Here the task was to find, among 13 crystals that contain copper, a crystal with a density of 6.729 g/cm³ (tolerance 0.300 g/cm³). We worked through them one by one with PBE calculations in VASP. For every candidate the mean atomic mass was on hand from the start, listed in the table below.

| candidate | structure | mean atomic mass (u) |
|---|---|---|
| In2Cu | R3m | 97.73 |
| CoNi2Cu4Ir | Pm | 77.84 |
| CdCuSeSO8 | Cm | 34.58 |
| InCuO2 | R-3m | 52.59 |
| AlInCu | half-Heusler | 68.45 |
| CuSbSO | R3m | 58.34 |
| Mn3Cu2AuSn2 | Pm | 90.79 |
| SrCuO2 | P4/mmm | 45.79 |
| CuAsH2O4 | Pna2_1 | 25.56 |
| ScCuTeO | Pmm2 | 63.03 |
| BaCu2PbO4 | Amm2 | 66.95 |
| Cu3Pt3Si2 | Pmmm | 104.01 |
| CuPb4Se4S4 | R3m | 102.81 |

For crystals that contain copper, earlier results suggested that when the mean atomic mass was higher, the density was mostly higher too. That steered the choice.

We picked CdCuSeSO8 to start with, and it came out at 4.300 g/cm³.

Since the result was below the target, we moved to a higher mean atomic mass and took CuSbSO (58.34 u), which gave 5.467 g/cm³.

We drew a straight line through the last two points, which hit the target at a mean atomic mass of about 84.03 u. The closest remaining candidate was CoNi2Cu4Ir (77.84 u), and it came out at 10.768 g/cm³.

A straight line through the last two results put the target at a mean atomic mass of about 62.98 u. Of the crystals left, ScCuTeO came nearest, with 63.03 u, and it gave 5.615 g/cm³.

The linear estimate from the last two results gave a mean atomic mass of about 66.23 u for the target. Nearest among the rest was BaCu2PbO4, at 66.95 u, with a result of 6.846 g/cm³.

This was the crystal we wanted, so we stopped there.